Biaxial strain in the (001) plane as a control on the minimum direct gap of Si2GeN4 (Cc)

Using mBJ in VASP, we look for the biaxial strain in the (001) plane that brings the minimum direct gap of Si2GeN4 (Cc) to 4.936 eV, allowing a tolerance of 0.009 eV. Before these calculations, the crystal structures had been relaxed with PBEsol. It should be kept in mind that the calculations were restricted to -2.25, -1.5, -0.75 and 0 %.

At 0 %, the initial run returns 4.766 eV.

With the extreme setting already giving too low a value, the search can only proceed in one direction. The next run therefore uses -1.5 %, and the value it gives is 4.918 eV.

The direction was correct, though the step was not large enough. At -2.25 %, further on, the value is 4.942 eV.

The value falls within the tolerance, and the search stops here, having used three runs.

Taken together, the runs described above are shown in the table that follows, in the order they were completed.

```
strain (%),minimum direct gap (eV)
0,4.766
-1.5,4.918
-2.25,4.942
```